To identify a crystal with an ionisation energy of 6.068 eV (tolerance 0.090 eV) among 13 films with (001) faces, candidates were calculated sequentially with PBE in CP2K 2026.2. Values of band gap for each candidate, from earlier calculations, are listed below.

```
candidate       crystal structure                    film  band gap (eV)
SnTe(001)               rock salt                  16.0 Å           0.43
Cs2CdF4(001)               I4/mmm                  22.3 Å           3.96
Hf3Ti2O10(001)                  –  8 Å, Ti at the surface           2.09
HfTiO4(001)                  P2/c                  10.3 Å           2.15
Sc2AlN3(001)                 Immm                   9.2 Å           0.96
PtSnSe(001)                 P2_13                  12.7 Å           0.42
Zn2As3I(001)                 C2/c                   3.9 Å           1.08
Al2O3(001)                   C2/m                  11.0 Å           2.68
SiGe(001)                    C2/m        10.2 Å, H-capped           1.22
Co2SbAsS2(001)               P2_1                  11.5 Å           0.26
LaScO3(001)                  Pnma                  11.4 Å           3.64
ScTaO4(001)                  P2/c                  10.3 Å           3.41
RbF(001)                rock salt                  11.5 Å           4.91
```

For films with (001) faces, earlier results indicate that a larger band gap mostly goes with a higher ionisation energy. The next candidate is chosen on this basis.

The search starts with Co2SbAsS2(001), which gives 4.840 eV. Too low. Moving to a larger band gap, the next run is HfTiO4(001) (band gap 2.15 eV), with a result of 6.015 eV. The result matches the target, which identifies this crystal as the one sought and ends the search.